At which biaxial strain in the (11-20) plane does the strain normal to the plane of GaSe (P-6m2) reach 0.70 %, within 0.07 %? We answer this with HSE06+D3 calculations in VASP. The choice is limited to -2, -1, +1 and +2 %, the only settings at which runs can be made.

The search begins at -1 %, which gives 0.34 %.

Because a crystal that is stretched in a plane usually gets thinner across it, a value that is too low points to -2 %. That run gives 0.75 %. That is close enough to 0.70 %, so we stop.